This section determines the strain along [0001] under uniaxial stress at which the maximum zone-centre phonon frequency without LO shift of LiBS2 (P3m1) reaches 939.02 cm⁻¹, within 0.40 cm⁻¹, using LDA calculations in VASP 6.6.1. Calculations are available only at the settings -2, -1, 0, +1 and +2 %.

The first run, at 0 %, gives 934.66 cm⁻¹. The value is below the target, but one result cannot show how the setting should change. A second run at +2 % gives 930.14 cm⁻¹. The last two runs, joined by a straight line, point to roughly −1.9 %. At −2 %, the closest setting that can be used, the result is 938.78 cm⁻¹. This is within the tolerance, and the search ends after three runs.